Target: a bulk modulus of 52 GPa for AgBr (rock salt), within 1 GPa. The setting to vary is the share of Ag replaced by Li. All runs use PBEsol in VASP. Only 0, 25, 75 and 100 % can be used. Other settings are not available for runs.

A first calculation at 100 % gives 29 GPa. The first run used the setting at one end of the range. Its value was too low. Only settings on one side remain. The next run uses 75 %. It gives 35 GPa. A straight line through the last two runs reaches the target at about 4 %. The nearest available setting is 0 %. It gives 53 GPa. The result meets the target of 52 GPa within the tolerance. The search stops after three runs.

The table lists all runs described above. They appear in the order they were made.

```
share replaced (%),bulk modulus (GPa)
100,29
75,35
0,53
```